Which of 9 crystals of space group P3m1 has a shear modulus of 185.94 GPa, within 3.00 GPa? To answer this, the shear modulus is calculated with MACE-MPA-0 in MACE for one candidate after another. The table below lists the mean nearest-neighbour distance of every candidate, taken from earlier calculations.

| candidate | mean nearest-neighbour distance (Å) |
|---|---|
| Hf2SnPb3O9 | 2.1365 |
| AlIn5Pd3 | 2.7277 |
| Ti5NbC3N3 | 2.1438 |
| Nb4VAlN6 | 2.1272 |
| Al3AsP2 | 2.3905 |
| Cd6TeSe3S2 | 2.6556 |
| PtSnPbC | 2.3665 |
| Al2GaCu2 | 2.4748 |
| ScZr3GaIn | 2.9076 |

In earlier results for crystals of space group P3m1, the mean nearest-neighbour distance and the shear modulus mostly move in opposite directions, so that a larger mean nearest-neighbour distance tends to mean a lower shear modulus. The candidates are picked with this in mind.

First, ScZr3GaIn is calculated, giving 45.88 GPa.

Since the value is too low, the next choice is Ti5NbC3N3, with a smaller mean nearest-neighbour distance of 2.1438 Å. The result is 184.83 GPa.

This crystal meets the requirement, and the search ends here.